**A screen of crystals of space group P4/mmm that contain oxygen by density**

The question addressed here is which of 10 crystals of space group P4/mmm that contain oxygen reaches a density of 7.74 g/cm³, allowing a deviation of 0.10 g/cm³. Candidates were calculated singly with PBEsol in SIESTA. For every candidate, the mean atomic mass is known beforehand and given below.

```
candidate,mean atomic mass (u)
BaSrPb2O6,74
K2ZrMoO6,36
Sr3Zr2NbO9,45
Ba2ZrTiO6,51
SrTiAl2O6,29
Sr2NbBiO6,57
Ba2ZrHfO6,64
CaRuSO2,41
ZrSn2PbO6,63
CaZr2PbO6,53
```

Among crystals of space group P4/mmm that contain oxygen, a higher mean atomic mass has in earlier results mostly gone together with a higher density, and the search makes use of this.

The first candidate is CaZr2PbO6, whose density comes out as 6.25 g/cm³.

To raise the result, a candidate with a higher mean atomic mass is needed. BaSrPb2O6, at 74 u, gives 7.73 g/cm³.

This is the crystal that was looked for, and the search concludes after two runs.